Which of 11 crystals of space group C2/m has an effective hole mass of 0.62 mₑ, within 0.03 mₑ? We calculate the effective hole mass for one candidate at a time with GLLB-SC in GPAW 26.7.0. These calculations start from structures relaxed with PBE+D3(BJ). Known values of the band gap from earlier calculations are given for all candidates in the table below.

```
candidate,band gap (eV)
PtSnSe2S2,0.52
HfSn2S6,1.42
Mo2SeS3,1.11
Zr2PtSnS8,1.10
HfSnSe4,0.88
ZrHf3S8,1.71
HfSn2Se6,0.51
ZrHf2S6,1.73
PtSnS4,1.04
CdHgBr4,3.23
AlAuCl4,2.94
```

Within crystals of space group C2/m, earlier results show that the effective hole mass is mostly larger when the band gap is larger. Candidates are chosen with this in mind. For Mo2SeS3, the first candidate, the calculation gives 0.80 mₑ. The result exceeds the target. We pick a crystal with a smaller band gap, HfSnSe4 at 0.88 eV, and obtain 0.40 mₑ. Drawing a straight line through the last two results gives a band gap of about 1.01 eV for the target. Next, then, is PtSnS4 (1.04 eV), with 0.64 mₑ. The search ends with this crystal, which meets the target after three runs.